This run series determines the uniaxial strain along z at which the energy above the undeformed crystal of SiC (wurtzite) reaches 9.3 meV/atom, within 0.7 meV/atom. Each run is a PBE calculation in the unnamed code. Calculations are restricted to the settings +0.6, +1.2, +1.8, +2.4 and +3 %.

The search starts at +1.2 %. The result is 2.5 meV/atom. The current value is too low. It is known that the energy rises as the crystal is deformed further. The search therefore moves to +1.8 %, which gives 5.5 meV/atom. The change moved the value toward the target without reaching it. The next run continues in the same direction, at +2.4 %. It gives 9.7 meV/atom. The result matches the target of 9.3 meV/atom within the tolerance. No further runs are needed.